## Locating a desired maximum zone-centre phonon frequency without LO shift among crystals that contain tin

Here the aim was a maximum zone-centre phonon frequency without LO shift of 681.8 cm⁻¹, within 40.0 cm⁻¹, among 8 crystals that contain tin. Each candidate was calculated in turn at the PBE level in the unnamed code.

As a starting point, the following table gives the bulk modulus of each candidate from earlier calculations.

```
candidate,structure,bulk modulus (GPa)
SnCO4,P2_1,61
Ti5SnN6,C2/m,231
SnC7,P-43m,265
Si5Sn,P3m1,74
CoSnPF,P4/mmm,60
CuPd3Sn4,P-3m1,96
CuAuSn4Bi4,C2,50
Hg2SnF6,P-31m,52
```

In earlier results for crystals that contain tin, those with a higher bulk modulus were mostly found to have a higher maximum zone-centre phonon frequency without LO shift, and the candidates were selected accordingly.

For SnCO4, the first candidate, the calculated maximum zone-centre phonon frequency without LO shift is 1135.7 cm⁻¹.

With the value above the target, we turned to CuAuSn4Bi4, whose bulk modulus is lower at 50 GPa, giving 133.9 cm⁻¹.

With the value below the target, we turned to CoSnPF, whose bulk modulus is higher at 60 GPa, giving 353.4 cm⁻¹.

With the results in hand and the search rule applied, the wanted crystal is expected to have a bulk modulus between 60 GPa and 61 GPa. Among the candidates not yet tried, none lies in that range, and the search therefore ends here. The closest value was found for CoSnPF, namely 353.4 cm⁻¹.